**Reaching a target band gap in Al2CO (P-6m2) by adjusting the pressure**

The target is a band gap of 2.72 eV for Al2CO (P-6m2), with a tolerance of 0.01 eV. Runs with r2SCAN in VASP are made at different values of the pressure until it is met. Runs can be carried out at 0, 3, 6 and 9 GPa, and at no other setting.

Starting at 0 GPa, the calculation returns 2.47 eV. The opening run, at an outermost setting, returned a value below the target. All remaining candidates lie on one side of it. The search continues with 3 GPa, which gives 2.56 eV. A linear estimate from the last two results points to about 8.3 GPa. The closest setting that can be used is 9 GPa. It yields 2.72 eV. The target of 2.72 eV is thus met within the tolerance. The search ends after three runs.